# Matching a target formation energy within a set of crystals that contain boron

Objective: one of 12 crystals that contain boron with a formation energy of −1.097 eV/atom, to within 0.030 eV/atom. Method: PBE+D3(BJ) in Quantum ESPRESSO, one candidate per run.

For each candidate, the mean nearest-neighbour distance is available from earlier calculations and is given in the table below.

```
candidate    structure  mean nearest-neighbour distance (Å)
Al2GaBN4         P-6m2                               1.7584
AlB5N6           P-62m                               1.4865
B2AsN             Cmm2                               1.5857
In2B2PN3          P3m1                               2.0027
AlB3P2N2          Pmm2                               1.6103
GaBP2              R3m                               2.0665
GaB3P2N2        P2_1/m                               1.6898
InB3P2N2        P2_1/m                               1.7251
AlGa2B3P3N3      P-62m                               1.8305
GaB3PN3           Pmm2                               1.5523
Al3B3Sb2N4        P3m1                               1.9284
AlB5N6           P-6m2                               1.5262
```

Candidates are ordered using a trend found earlier for crystals that contain boron, in which a larger mean nearest-neighbour distance mostly goes with a higher formation energy.

The search starts with GaB3P2N2: −0.059 eV/atom. The next candidate, AlB5N6 (P-62m), has a smaller mean nearest-neighbour distance of 1.4865 Å, chosen because the last result was too high. Its result is −1.090 eV/atom. With this result, the crystal matching the target of −1.097 eV/atom is found.